Setting strain along [110] under uniaxial stress so that NaLaTi2O6 (P4/mmm) has the wanted volume per atom

We look for the strain along [110] under uniaxial stress that brings the volume per atom of NaLaTi2O6 (P4/mmm) to 11.661 Å³, within 0.009 Å³, calculating each setting with r2SCAN in VASP. Only the settings -1.6, -0.8, 0, +0.8 and +1.6 % are available, so the search is limited to these values.

The search opens with a run at 0 %, which gives 11.700 Å³. Because stretching a crystal usually gives it more volume and the current value is too high, the next setting to try is −1.6 %. This yields 11.614 Å³.

The linear estimate from the last two runs puts the target near −0.73 %. We run at −0.8 %, the closest setting available, and get 11.656 Å³. The value lies within the tolerance of the target, so no further runs are needed.

Below is the full list of runs, kept in the order in which they were done.

```
strain (%)  volume per atom (Å³)
0                         11.700
−1.6                      11.614
−0.8                      11.656
```